We want the strain along [1-100] under uniaxial stress at which the uniaxial stress of MgIn2S4 (P6_3mc) reaches −0.600 GPa, within 0.060 GPa, and we find it with r2SCAN+D3(BJ) calculations in VASP. We can only run calculations at -1, -0.5, +0.5 and +1 %, so those are the settings we have to work with.

Running first at +0.5 %, we get 0.292 GPa. Right now we are too high. Here the physics helps: more stretching needs more tensile stress. That points us to −0.5 %, which gives −0.298 GPa. The linear estimate from the last two runs puts the target at about −1.01 %. So we go to −1 %, the nearest setting we have, which gives −0.611 GPa. Close enough: the result sits within the tolerance, so the search ends here.